## Finding the share of Ti replaced by Hf that gives Ti3MoN2 (Imm2) a target lattice parameter b

We search for the share of Ti replaced by Hf at which the lattice parameter b of Ti3MoN2 (Imm2) reaches 8.5600 Å within 0.0200 Å, computing each run with PBEsol in Quantum ESPRESSO. Runs are possible only at 0, 33.3, 50, 83.3 and 100 %, and the search therefore stays within this set.

We start at 50 % and obtain 8.8822 Å. Too high. A single run gives no direction, so we add a run at 100 %, which yields 9.0412 Å. The direction is wrong. We switch to the other side with a run at 0 %, which yields 8.5290 Å. With the target bracketed by 0 % and 50 %, we test 33.3 % in between and find 8.6096 Å. Neither 0 % nor 33.3 % gives a result within the tolerance, although the target of 8.5600 Å lies between them and no setting exists in between. The closer of the two is 0 % with 8.5290 Å. Drawing a straight line between both results, we estimate 13 %.